I want to find which of 11 films with (11-20) faces that contain oxygen has a work function of 4.3 eV, within 0.1 eV. I calculate the work function for one candidate at a time with PBEsol in Quantum ESPRESSO 7.5. I collected the mean nearest-neighbour distance of the candidates from earlier calculations:

```
candidate,crystal structure,film,mean nearest-neighbour distance (Å)
BaHfO2(11-20),R3m,3.7 Å,2.192
WO3(11-20),P6/mmm,4.9 Å,1.820
SrMg2CO(11-20),–,"8 Å, Sr at the surface",2.148
TiO(11-20),WC type,7.0 Å,2.057
LiMoO2(11-20),R-3m,8.3 Å,2.001
LiCoO2(11-20),R-3m,7.0 Å,1.896
ZnCoSO(11-20),P3m1,5.2 Å,1.973
MgNiO2(11-20),R-3m,8.9 Å,2.020
Na2LiSbO4(11-20),P-6m2,7.2 Å,1.978
NbVCO(11-20),R3m,9.1 Å,2.006
TiCuO2(11-20),R-3m,4.4 Å,1.874
```

For films with (11-20) faces that contain oxygen, earlier results suggest that when the mean nearest-neighbour distance is larger, the work function is mostly smaller. That guides my next pick. Starting with MgNiO2(11-20), I get a work function of 4.0 eV. The result is below the target, so I picked Na2LiSbO4(11-20), with a smaller mean nearest-neighbour distance of 1.978 Å. Result: 4.3 eV. Close enough to 4.3 eV. This is the one.